The aim here is to find the pressure at which LiI (rock salt) has a density of 4.229 g/cm³ to within 0.030 g/cm³. We address this with PBE in CP2K 2026.2. Runs are available at 0, 1, 2 and 3 GPa and at no other settings.

The first run, at 2 GPa, gives 4.375 g/cm³. The value so far is too high. Since pressure raises the density, the next run moved to 1 GPa, which gave 4.209 g/cm³. This meets the target of 4.229 g/cm³ within the tolerance, which concludes the search.